The task is to find, among 8 crystals that contain scandium, one with a volume per atom of 18.0 Å³ ± 0.6 Å³. Candidates are calculated one after another with vdW-DF-cx in SIESTA.

As a guide, the mean atomic mass of each candidate, already known, is listed in the following table.

| candidate | mean atomic mass (u) |
|---|---|
| Sc3GaN4 (P-6m2) | 32.6 |
| ScVBr6 (P-31m) | 71.9 |
| Sc2AlP3 (P-6m2) | 35.0 |
| Sc2AlAs3 (P-6m2) | 56.9 |
| LiScNbAlO6 (Pm) | 26.8 |
| ScInCS (P3m1) | 51.0 |
| ScInGe2Te5 (P3m1) | 104.8 |
| ScCu3Se3 (R-3) | 67.5 |

Among crystals that contain scandium, a higher mean atomic mass has mostly gone together with a larger volume per atom in earlier results. The search uses this as a guide. Starting with ScInCS, the calculated volume per atom is 20.8 Å³. The result lies above the target, which points to a lower mean atomic mass. The next candidate is Sc2AlP3, with 35.0 u, and it gives 18.1 Å³. This crystal is the one that was looked for, so the search ends here.